Tuning the band gap of BP (wurtzite) by thickness of a film with (10-10) faces

At which thickness of a film with (10-10) faces does the band gap of BP (wurtzite) reach 0.51 eV, within 0.01 eV? Calculations with LDA in GPAW answer this. The crystal structures were relaxed beforehand with r2SCAN. The available settings are limited to 8.3, 11, 13.8 and 16.5 Å.

At 16.5 Å, the first result is 0.40 eV.

The starting setting lay at the limit of the range, and its value was below the target. All remaining candidates lay on one side of it. 11 Å was tried next and gave 0.51 eV.

The value is close enough to the target, so no further run is needed. The search took two runs.